This section looks at the mean nearest-neighbour distance of Mg4TeSeS2 (P3m1). We look for the biaxial strain in the (0001) plane where it equals 2.506 Å, within 0.001 Å. All runs use PBEsol in GPAW 26.7.0. Only the following settings are possible for the runs: -2, -1, 0, +1 and +2 %.

We start at 0 %. The result is 2.515 Å. The value so far is too high. We know that stretching a crystal usually moves its atoms apart. So the next run used -1 %. It gave 2.510 Å.

A straight line through the last two runs reaches the target at about -1.8 %. The nearest setting we can use is -2 %. It gives 2.506 Å. That is close enough to the target of 2.506 Å. The search stops here.